## Search over pressure for the lattice parameter c of Sc2ZrPbO6 (R32)

At which pressure does Sc2ZrPbO6 (R32) have a lattice parameter c of 13.20 Å? Tolerance 0.04 Å. Runs use PBEsol in VASP 6.6.1. We can compute at 0, 4, 8, 12 and 16 GPa and at no other settings.

Started at 0 GPa. Result: 13.76 Å. Value too high at this point. Pressure usually shortens the lattice parameters, so we try 8 GPa next. The run gives 13.35 Å.

By a straight line through the last two points, the target lies at about 10.9 GPa. The run at 12 GPa, the closest setting available, gives 13.19 Å. This is within the tolerance of the target. The search ends.

The runs above, listed in order:

```
pressure (GPa)	c (Å)
0	13.76
8	13.35
12	13.19
```